# Finding the strain along [110] under uniaxial stress that gives Sr2HfRuO6 (I4/m) the wanted uniaxial stress

We want to find the strain along [110] under uniaxial stress that brings the uniaxial stress of Sr2HfRuO6 (I4/m) to -2.80 GPa, within 0.60 GPa. The uniaxial stress is calculated with SevenNet-l3i5, using SevenNet. Runs are possible at -2.4, -1.2, +1.2 and +2.4 % and at no other setting.

At -2.4 %, the first calculation gives -5.96 GPa. So far the result is too low. It is known that more stretching needs more tensile stress, and this points to +1.2 % as the next setting. That run gives 2.81 GPa. A straight line through the last two runs reaches the target at about -1.1 %. The nearest available setting is -1.2 %, which gives -2.93 GPa. With this result inside the tolerance, the search for -2.80 GPa is complete after three runs.